For Ru2SnPbO6 (P4/mmm), the pressure is varied until the lattice parameter c comes to 7.8426 Å within 0.0060 Å. Runs use the unnamed code with PBEsol. The available settings are 0, 2.5, 5, 7.5 and 10 GPa. Runs at other settings are not possible.

A first run at 5 GPa yields 7.7782 Å.

The value is too low, and pressure usually shortens the lattice parameters. The next setting is therefore 2.5 GPa, with a result of 7.8084 Å.

From a straight line through the last two results, the target lies near -0.3 GPa. At 0 GPa, the closest available setting, the result is 7.8408 Å.

This meets the target 7.8426 Å within the tolerance. The search ends here, after three runs.